Here I determine, with PBEsol calculations in VASP, the share of Cd replaced by Zn at which CdTe (zinc blende) has a maximum zone-centre vibration frequency of 184 cm⁻¹ within 2 cm⁻¹. I could only run the calculations at 0, 25, 50, 75 and 100 %.

I start at 50 %, which gives 169 cm⁻¹. Too low so far. Since a single run does not fix the direction, I run at 100 % as well and get 184 cm⁻¹. This result is within the tolerance, which ends the search after two runs.